Finding a crystal with a set mean nearest-neighbour distance among crystals that contain indium

The task is to pick out, from 10 crystals that contain indium, a crystal whose mean nearest-neighbour distance is 1.16 Å within 0.03 Å. Candidates are run one after another with SevenNet-l3i5+D3(BJ) in SevenNet. Before starting, the mean atomic mass of each crystal is available, as follows.

| candidate | structure | mean atomic mass (u) |
|---|---|---|
| In2PN | Pmc2_1 | 68.66 |
| YInH6O6 | P-6 | 21.84 |
| GaInO3 | R-3 | 46.51 |
| AlInO3 | R3m | 37.96 |
| AlInCdO4 | R3m | 45.46 |
| InSb | wurtzite | 118.29 |
| Sr3TaIn3Si2O14 | P321 | 46.45 |
| AlIn3As4 | P3m1 | 83.89 |
| AlGa10InAs2P10 | P1 | 54.11 |
| ScGaInN3 | Pc | 45.25 |

In earlier results for crystals that contain indium, a larger mean nearest-neighbour distance was mostly found together with a higher mean atomic mass. This steers the choice.

First candidate: AlInCdO4, mean nearest-neighbour distance 2.01 Å.

Going to a lower mean atomic mass because the value is too high: YInH6O6, mean atomic mass 21.84 u, result 1.17 Å.

This crystal meets the target of 1.16 Å. Search ended after two runs.